Screening crystals that contain titanium by maximum zone-centre phonon frequency without LO shift

Using r2SCAN+D3(BJ)-ATM in the unnamed code, I calculated the maximum zone-centre phonon frequency without LO shift for one candidate at a time, to find which of 13 crystals that contain titanium reaches 1097 cm⁻¹ within 10 cm⁻¹. From earlier calculations, the mean nearest-neighbour distance of every candidate is already known. The values are as follows.

| candidate | mean nearest-neighbour distance (Å) |
|---|---|
| MgTiO3 (P4mm) | 1.87 |
| Sr2TiO4 (I4/mmm) | 2.10 |
| SrCaTi2O6 (I-42m) | 2.06 |
| TiZnO3 (R-3) | 1.90 |
| ZrTi3O8 (Cmmm) | 1.96 |
| TiSiO4 (F-43m) | 1.65 |
| TiSnO4 (I4_1md) | 1.97 |
| Ti2SiGeO8 (I-4m2) | 1.72 |
| ZrTiO4 (I-4m2) | 1.98 |
| HfTiO4 (I4_1md) | 1.97 |
| Ti2AlCuO6 (R3) | 1.90 |
| BaSrTi2O6 (R3m) | 2.06 |
| TiSiO4 (P-42_1m) | 1.80 |

To choose the next candidate, I relied on earlier results for crystals that contain titanium: those with a larger mean nearest-neighbour distance mostly show a lower maximum zone-centre phonon frequency without LO shift. The first candidate was MgTiO3, for which the maximum zone-centre phonon frequency without LO shift came out as 828 cm⁻¹. That is too low, so I took a crystal with a smaller mean nearest-neighbour distance next: TiSiO4 (F-43m), with a mean nearest-neighbour distance of 1.65 Å. It gave 1099 cm⁻¹. This is the crystal sought. The search took two runs in total.